The aim here is to find the biaxial strain in the (0001) plane at which Zr3Ag4Ge2 (P-62m) has a density of 8.50 g/cm³ to within 0.01 g/cm³. We address this with PBE in GPAW. Runs are available at -3, -2, -1 and 0 % and at no other settings.

Beginning at 0 %, we find 8.35 g/cm³. The value so far is too low. Since stretching a crystal usually lowers its density, the next run moved to −2 %, which gave 8.43 g/cm³. Following a straight line through the two most recent runs, we expect the target around −3.8 %. At −3 %, the nearest available setting, we obtain 8.50 g/cm³. That result lies within the tolerance, and no further runs were needed. The search took three runs in total.

The table below lists all of the runs described above, in the order in which they were carried out.

| strain (%) | density (g/cm³) |
|---|---|
| 0 | 8.35 |
| −2 | 8.43 |
| −3 | 8.50 |